## Biaxial strain in the (001) plane needed for a target Drude plasma energy in LaC2 (I4/mmm)

Task: find the biaxial strain in the (001) plane at which the Drude plasma energy of LaC2 (I4/mmm) reaches 5.764 eV, within 0.010 eV. Calculations with PBEsol in the unnamed plane-wave code. Runs are available only at -1.2, 0, +1.2 and +2.4 %.

Start at -1.2 %. Result: 5.867 eV. Result of the first run is above the target. That run already sat at the limit of the range, so the search can only move one way. 0 % gives 5.758 eV.

The result is close enough to 5.764 eV. Search ends. By interpolation, 5.764 eV falls at roughly -0.07 %.